We ask at which strain along [111] under uniaxial stress the density of InAs (zinc blende) reaches 5.559 g/cm³, within 0.004 g/cm³. PBEsol calculations in the unnamed plane-wave code answer this. Calculations are available only at -1, 0, +1 and +2 %.

We start at 0 %. This gives 5.587 g/cm³. The current result is too high. It is known that stretching a crystal usually lowers its density. The search therefore moves to +2 %, which gives 5.528 g/cm³. A straight line through the last two runs reaches the target at about +0.9 %. The nearest available setting is +1 %. It gives 5.558 g/cm³. The result lies within the tolerance. The search ends after three runs.